### Crystals of space group C2 screened for a prescribed band gap

The aim is to identify which of 13 crystals of space group C2 has a band gap of 1.15 eV within 0.09 eV. Candidates are calculated one after another with r2SCAN+D3(BJ)-ATM in the unnamed code.

The formation energy of each candidate, known from earlier calculations, is listed below.

\begin{tabular}{lr}
\hline
candidate & formation energy (eV/atom) \\
\hline
HfTiSi3Ge & -0.482 \\
LuYCl6 & -2.651 \\
Li2In2SeS3 & -1.155 \\
In2Ag2SeS3 & -0.594 \\
Ga4Cu2P2SeS3 & -0.636 \\
ScAlIn2N4 & -0.786 \\
Mg2Cd2HgTe5 & -0.660 \\
In2Cu2SeS3 & -0.653 \\
Ga4Cu2P2Se3S & -0.572 \\
Li3AlGa2S6 & -1.119 \\
Ga2Cu2SeS3 & -0.714 \\
In2Au2SeS3 & -0.472 \\
P4S3O3 & -0.826 \\
\hline
\end{tabular}

Earlier results for crystals of space group C2 show that those with a higher formation energy mostly have a smaller band gap. This is used to guide the choice of candidates. The first candidate is In2Ag2SeS3, for which a band gap of 0.74 eV is obtained. The last result falls short of the target. A candidate with a lower formation energy is therefore calculated: ScAlIn2N4 (-0.786 eV/atom), which yields 2.22 eV. Drawing a straight line through the last two points, the target should sit near a formation energy of -0.647 eV/atom. In2Cu2SeS3 is nearest among those left, with -0.653 eV/atom, and comes out at 0.32 eV. From the last two results, a linear estimate points to a formation energy of roughly -0.711 eV/atom. Among those left, Ga2Cu2SeS3 is closest with -0.714 eV/atom. It returns 1.13 eV. The search ends here, since this crystal reaches the target of 1.15 eV within the tolerance after four runs.